## Debye temperature of CaTe (rock salt) as a function of share of Te replaced by Se

The question addressed is at which share of Te replaced by Se the Debye temperature of CaTe (rock salt) comes to 353.95 K, within 4.00 K. It is answered with LDA calculations in CP2K 2026.2. No settings other than 0, 25, 50, 75 and 100 % can be used for runs.

The first run, at 25 %, gives 282.73 K. The value lies below the target. To establish the direction, a further run is made at 50 %, which gives 301.67 K. As the last step fell short, the search continues in the same direction at 75 %, where 324.75 K is found. Since the target was approached but not reached, the next run is made further on, at 100 %, giving 352.63 K. The tolerance is met, and the search is concluded after four runs.